### Tuning the mean nearest-neighbour distance of ZrTiTe4 (single layer) by biaxial strain in its plane

Calculations with PBEsol in the unnamed plane-wave code were used to determine the biaxial strain in its plane for which ZrTiTe4 (single layer) reaches a mean nearest-neighbour distance of 2.7933 Å, within 0.0009 Å. The available runs are restricted to -1.2, 0, +1.2 and +2.4 %, and intermediate settings were not computed.

The first run, at +1.2 %, gives 2.7915 Å.

It is known that stretching a crystal usually moves its atoms apart. As the value so far is too low, the search turned to +2.4 %, where the result was 2.7962 Å. None of the available settings gives a result within the tolerance of the target. The target, 2.7933 Å, sits between the results at the adjacent settings +1.2 % and +2.4 %. The closer one is +1.2 %, at 2.7915 Å, and linear interpolation places the target at roughly +1.7 %.